The task is to bring the density of Mo5SiB2 (I4/mcm) to 9.28 g/cm³, within 0.03 g/cm³, by changing the pressure. Each run is a PBEsol calculation in GPAW. The available settings are 0, 5, 10, 15 and 20 GPa. Runs at any other setting are not possible.

Our first calculation is at 0 GPa. It yields 8.87 g/cm³. The last run gives a value that is too low. The next setting follows from the fact that pressure raises the density. It is 5 GPa, and it gives 9.02 g/cm³. The linear estimate from the last two runs is about 13.7 GPa. The closest setting we can use is 15 GPa. There the result is 9.30 g/cm³. This is close enough to 9.28 g/cm³. The search ends after three runs.